We seek the pressure at which Zn2Al2O5 (P6_3/mmc) has a minimum direct gap of 2.268 eV, to within 0.010 eV. The minimum direct gap is calculated with PBEsol using Quantum ESPRESSO. Consider only 0, 4, 8 and 12 GPa, since runs at any other setting are not possible here.

The first run, at 0 GPa, gives 2.070 eV. The first value is too low, and it was obtained at an end of the range. Only one direction is left. Setting 8 GPa gives 2.210 eV. The line through the two most recent results meets the target at roughly 11.3 GPa. Rounded to an available setting, this is 12 GPa, giving 2.274 eV. This meets the target of 2.268 eV within the tolerance. The search ends after three runs.

All runs are tabulated below in the order performed.

| pressure (GPa) | minimum direct gap (eV) |
|---|---|
| 0 | 2.070 |
| 8 | 2.210 |
| 12 | 2.274 |